**GaInSeS (R3m): adjusting the strain along [11-20] under uniaxial stress to match a given minimum direct gap**

In this exercise we ask at which strain along [11-20] under uniaxial stress the minimum direct gap of GaInSeS (R3m) reaches 1.024 eV, within 0.030 eV. We answer it with r2SCAN+rVV10 calculations in VASP 6.6.1. A relaxation with r2SCAN+D3(BJ) provided the crystal structures for these calculations. Keep in mind that results can be obtained for -3, -1.5, 0, +1.5 and +3 % only, so those are the settings we can check.

We start at −1.5 %. The result is 1.397 eV. Since the result is too high and one point says nothing about the trend, we also try 0 %. This gives 1.273 eV. Using a linear estimate through the last two points gives about +3.0 %. The nearest setting is +3 %, and there the value is 1.006 eV. We are within the tolerance now, and the search stops.